### Strain along [001] under uniaxial stress and the transverse strain of Fe4Co5Pt (Cmmm)

At which strain along [001] under uniaxial stress does the transverse strain of Fe4Co5Pt (Cmmm) reach -0.165 %, within 0.030 %? Calculations with EAM in LAMMPS 22 Jul 2025 answer this question. Only the following settings are available for the runs: -1, -0.5, +0.5 and +1 %.

A first run at -0.5 % results in 0.174 %.
It is known that a crystal that is stretched in one direction usually shrinks across it. As the current value is too high, the next setting is +1 %, and it gives -0.328 %.
The last two runs, joined by a straight line, point to about +0.51 %. Taking the nearest setting, +0.5 %, gives -0.165 %.
The target of -0.165 % is met within the tolerance, and no further runs are needed.

In the table that follows, each run is given in the order in which it was performed.

```json
[
  {"strain (%)": -0.5, "transverse strain (%)": 0.174},
  {"strain (%)": 1, "transverse strain (%)": -0.328},
  {"strain (%)": 0.5, "transverse strain (%)": -0.165}
]
```